**Searching crystals that contain tantalum for a wanted elastic constant C13**

We are looking for a crystal among 10 crystals that contain tantalum whose elastic constant C13 is 220.42 GPa to within 6.00 GPa. The elastic constant C13 is calculated for one candidate after another, using PET-OMAD-S in UPET 0.3.1.

We begin with what earlier calculations tell us: the volume per atom of every candidate, shown in the table below.

```
candidate    structure  volume per atom (Å³)
Ta4VC5            R-3m                 10.51
ZrTa2N3          P-62m                 11.58
TaNbCN          P4/mmm                 10.72
TaSi5Ge6         P-4m2                 21.78
TaMoN              R3m                 12.39
HfTaCu2          P-6m2                 15.81
Ti2TaBi         P4/mmm                 18.56
Ta3Al5          P4/mmm                 16.02
HfTaWC3           I4mm                 11.07
Ti3Ta2Nb2N7        R3m                  9.99
```

A useful guide here comes from earlier results for crystals that contain tantalum. In these, a larger volume per atom is mostly found together with a lower elastic constant C13, and we chose candidates accordingly.

Our first choice is Ti2TaBi, with a calculated elastic constant C13 of 79.98 GPa. We need to bring the value up, so the next crystal should have a smaller volume per atom. We pick Ti3Ta2Nb2N7 (9.99 Å³) and get 243.00 GPa. A straight line through the last two results puts the target at a volume per atom of about 11.18 Å³. Of the candidates left, HfTaWC3 comes nearest, with 11.07 Å³, and it gives 127.24 GPa. Drawing a straight line through the last two results, we expect the target near a volume per atom of 10.20 Å³. The closest remaining candidate is Ta4VC5 (10.51 Å³), which yields 219.33 GPa. This crystal is therefore the one we set out to find, with 220.42 GPa as the target, and no further candidates needed checking.